We want to find the biaxial strain in the (0001) plane at which ZrHfTiN3 (P-6m2) has a strain normal to the plane of 0.227 %, give or take 0.040 %. To find it, we run PBE in VASP 6.6.1. We can only run the calculation at a fixed set of settings, namely -1, -0.5, +0.5 and +1 %.

We start at +1 % and get -0.372 %. The value so far is too low. We know that a crystal that is stretched in a plane usually gets thinner across it, so the next setting should lie on the side that corrects this. That points to +0.5 %, which gives -0.188 %. A straight line through the last two results hits the target at roughly -0.63 %. The nearest setting to that is -0.5 %, which gives 0.199 %. Since this is within the tolerance of the target value, there is no need for another run.

To keep track, the table below lists every run so far in the order it was carried out.

| strain (%) | normal strain (%) |
|---|---|
| 1 | -0.372 |
| 0.5 | -0.188 |
| -0.5 | 0.199 |